## Which of the crystals of space group P1 has the wanted volume per atom

Which of 13 crystals of space group P1 has a volume per atom of 31.3 Å³, within 0.7 Å³? The volume per atom is calculated for one candidate at a time, with PET-MAD-S 1.6 in UPET 0.3.1.

The following table lists the candidates with their mean atomic mass, known beforehand.

```
candidate      mean atomic mass (u)
HgCdTe2                         142
AlGaIn6P8                        65
AlGaCu2SeS3                      50
AlIn5SbAs3P2                     84
HfSn3TeSe2S5                     82
W2MoSi5Ge                        75
In2Se2S                          84
Mg4SiGe3N8                       28
Ga2In2SbAsP2                     78
CdHg4Te4Se                      150
Hg2GeSnAs3P                     106
ZnCu2GeTe2Se2                    85
In2Cu2Te2SeS                     90
```

For crystals of space group P1, earlier results link the mean atomic mass and the volume per atom. A higher mean atomic mass mostly means a larger volume per atom. The choice of candidates follows this rule.

1. First, ZnCu2GeTe2Se2 is calculated. The result is 24.4 Å³.
2. Too low. A crystal with a higher mean atomic mass is next. HgCdTe2 has 142 u and gives 31.7 Å³.

This is the crystal we were looking for. No more candidates are needed.